Strain normal to the plane of Ta2NbMoC4 (C2/m) as a function of biaxial strain in the (100) plane

Calculations with PBEsol in GPAW 26.7.0 determine the biaxial strain in the (100) plane at which the strain normal to the plane of Ta2NbMoC4 (C2/m) comes to 0.651 %, within 0.100 %. Runs are available only at -1.5, -0.75, +0.75 and +1.5 %.

Starting at -1.5 % gives a value of 1.215 %.

So far the value was too high. The next setting, -0.75 %, lies on the side indicated by the fact that a crystal that is stretched in a plane usually gets thinner across it. Its result was 0.609 %. This meets the target of 0.651 % within the tolerance, and the search stops after two runs.